# AlCuRuW (Pmmm): setting the lattice parameter c by means of the pressure

Which pressure brings the lattice parameter c of AlCuRuW (Pmmm) to 4.325 Å, within 0.003 Å, was established by successive MACE-MPA-0 calculations with MACE. Only the settings 0, 2.5, 5 and 7.5 GPa can be examined, as the runs are restricted to these values.

The search begins at 2.5 GPa, where the value is 4.342 Å. It is known that pressure usually shortens the lattice parameters. As the result so far was too high, the search continued with 5 GPa, yielding 4.324 Å. That result falls within the tolerance, which brought the search to an end. An interpolation between the calculated points places an exact value of 4.325 Å near 4.86 GPa.